The question was which of these 10 crystals that contain lanthanum reaches a band gap of 3.5 eV, give or take 0.1 eV. I worked through them one by one with WC in FLEUR. All structures had been relaxed with PBEsol first, and I used them as they were.

The table below gives the mean atomic mass of each candidate, known before the search.

```
candidate                  mean atomic mass (u)
La2YScO6 (P3m1)                           50.77
NaLaSe2 (R-3m)                            79.96
LaGa3Pd2 (P6/mmm)                         93.49
LaZnPt2 (P6_3/mmc)                       148.61
La4Sb3P (Pm-3m)                          118.99
KLaHf2O6 (P4/mmm)                         63.10
LaMnGe (P4/nmm)                           88.83
La2YScO6 (Amm2)                           50.77
LaAl2BiO6 (Fm-3m)                         49.78
LaAlO3 (cubic perovskite)                 42.78
```

Among crystals that contain lanthanum, a higher mean atomic mass has mostly gone with a smaller band gap in earlier results. I let that steer which candidate to try. The first candidate was La4Sb3P. Its band gap is 0.0 eV. Too low. Next I took LaAlO3, whose mean atomic mass is lower (42.78 u), and got 3.4 eV. That makes this the crystal I was after, matching 3.5 eV closely enough.